The question is at which share of Si replaced by Al the lattice parameter c of Si7Ge (Cm) reaches 6.6957 Å, within 0.0010 Å. I answered it with r2SCAN calculations in the unnamed plane-wave code. I can only run it at 0, 1.59, 2.38 and 3.57 %.

The first run, at 1.59 %, gives 6.7059 Å. That lies above the target. A second run at 0 % was needed to find the direction. It gives 6.6958 Å. That is close enough to the target of 6.6957 Å, and I stopped there.